At which biaxial strain in the (0001) plane would the density of Zr2AlN (P6_3/mmc) come to 5.722 g/cm³, within 0.020 g/cm³? We answered this with PET-MAD-S 1.6 runs in UPET 0.3.1. The search was limited to the settings for which runs were possible, namely -2, -1, 0, +1 and +2 %.

We started at 0 %, which gave 5.647 g/cm³. The result so far was too low. It is known that stretching a crystal usually lowers its density, so -1 % was chosen next and gave 5.727 g/cm³. That result lay close enough to the target of 5.722 g/cm³, so no further runs were made. Interpolating between runs, exactly 5.722 g/cm³ would have been reached at about -0.94 %.